A sequence of runs with PBEsol in VASP is carried out to identify the biaxial strain in the (0001) plane at which the volume per atom of CoSn (P6/mmm) equals 16.962 Å³ within 0.040 Å³. The settings considered here are restricted to 0, +1.2, +2.4 and +3.6 %.

A first calculation at 0 % gives 16.372 Å³. It is known that stretching a crystal usually gives it more volume. With the current value too low, the calculation was therefore repeated at +1.2 %, which yielded 16.663 Å³. A straight line through the last two runs reaches the target at about +2.4 %. The nearest available setting, +2.4 %, gives 16.959 Å³. The target is thus reached within the tolerance, and the search was completed after three runs.